Candidates from a set of 12 crystals of space group C222_1 are calculated in turn, with PBEsol in VASP 6.6.1, until one has a band gap within 0.20 eV of 1.69 eV.

The volume per atom of each candidate is known from earlier calculations and is listed below.

```
candidate	volume per atom (Å³)
LaP3O9	13.92
Li2BeSiO4	9.07
Li2HgGeO4	12.61
Na2CdSiO4	14.24
Ba2SiGe3	26.74
In3As2P	27.27
Ga2InSb3	30.52
Y3TaO7	13.10
TaAl3O7	10.02
Ti2SiGe3	15.07
Ba2Si3Ge	25.55
Na2ZnSnO4	14.98
```

Earlier results for crystals of space group C222_1 show that those with a larger volume per atom mostly have a smaller band gap. This guides the choice.

The search starts with Ba2SiGe3, which gives 0.00 eV. The result falls short of the target. The next candidate should have a smaller volume per atom, and Ba2Si3Ge, at 25.55 Å³, is chosen. It yields 0.00 eV. To raise the value, a candidate with a smaller volume per atom is taken: Ti2SiGe3, at 15.07 Å³. The result is 0.00 eV. Since the value is too low, the search moves to a smaller volume per atom. TaAl3O7, with 10.02 Å³, gives 2.85 eV. A straight line through the two most recent points reaches the target at a volume per atom of roughly 12.08 Å³. The nearest candidate left is Li2HgGeO4, at 12.61 Å³, and its result is 1.53 eV. The result matches the target of 1.69 eV within the tolerance. This crystal is the one looked for.